# Search among crystals that contain mercury for a target band gap

Among 9 crystals that contain mercury, a band gap of 1.7 eV, within 0.1 eV, is sought. Each candidate is calculated in turn with HSE06 in VASP 6.6.1. Before these calculations, each structure was relaxed with PBE.

The mean atomic mass of each candidate is already known:

```json
[
  {"candidate": "HgCdTe2 (P3m1)", "mean atomic mass (u)": 142},
  {"candidate": "CaHgGeSe3 (P-6)", "mean atomic mass (u)": 92},
  {"candidate": "Cd2HgTe2Se (P3m1)", "mean atomic mass (u)": 127},
  {"candidate": "HgTe (rock salt)", "mean atomic mass (u)": 164},
  {"candidate": "Cd2HgTe3 (I-4m2)", "mean atomic mass (u)": 135},
  {"candidate": "HgTe (zinc blende)", "mean atomic mass (u)": 164},
  {"candidate": "HgSiO3 (C2/m)", "mean atomic mass (u)": 55},
  {"candidate": "Zn2CdHgSe4 (P-42m)", "mean atomic mass (u)": 95},
  {"candidate": "MgCdHg2Te3S (Pm)", "mean atomic mass (u)": 119}
]
```

Among crystals that contain mercury, those with a higher mean atomic mass have mostly had a smaller band gap in earlier results, and the search uses this.

The search starts with Cd2HgTe3, which gives 0.8 eV.

The result lies below the target, so CaHgGeSe3 is tried next, as its mean atomic mass is lower (92 u). It gives 1.2 eV.

The value lies below the target, so HgSiO3 is chosen for its lower mean atomic mass, 55 u. It yields 1.7 eV.

The result is within the tolerance. This crystal is the one sought, found after three runs.